Which of 12 films that contain iodine has an electron affinity of 1.86 eV, within 0.10 eV? Each candidate is calculated in turn. The calculations use PBEsol in GPAW 26.7.0. Earlier calculations supply the mean nearest-neighbour distance. The table gives it for every candidate.

| candidate | crystal structure | film | mean nearest-neighbour distance (Å) |
|---|---|---|---|
| LiI(110) | rock salt | 4.3 Å | 2.6959 |
| Cs3I2Br(100) | Cmmm | 12.6 Å | 3.7518 |
| Cs2SnI6(111) | Fm-3m | 6.7 Å | 3.0947 |
| CsBaI3(010) | Pnma | 5.2 Å | 3.3985 |
| Cs2RbI3(110) | I4/mmm | 11.3 Å | 3.6898 |
| SrZrPI(11-20) | R3m | 8.1 Å | 2.7110 |
| CuI(110) | zinc blende | 4.2 Å | 2.5049 |
| RbI(110) | CsCl type | 9.2 Å | 3.7345 |
| LuCuIN(11-20) | P3m1 | 3.7 Å | 2.0285 |
| Zn2AsI(11-20) | P3m1 | 6.2 Å | 2.4356 |
| CsI3(001) | Pnma | 10.1 Å | 3.1211 |
| Mg2AsI(11-20) | R3m | 6.6 Å | 2.5807 |

Earlier results cover films that contain iodine. In them, a smaller electron affinity usually accompanies a larger mean nearest-neighbour distance. That trend guides which candidate comes next.

The opening candidate is SrZrPI(11-20), with a result of 2.30 eV.

Too high. The next pick is Cs2SnI6(111), whose mean nearest-neighbour distance is larger, at 3.0947 Å. The result is 5.13 eV.

The value for Cs2SnI6(111) lies further off than before. Other things besides the mean nearest-neighbour distance matter. The search proceeds. As the value exceeds the target, the next candidate should have a larger mean nearest-neighbour distance. This is RbI(110), at 3.7345 Å, which gives 1.80 eV.

The match is found. The search ends here, after three runs.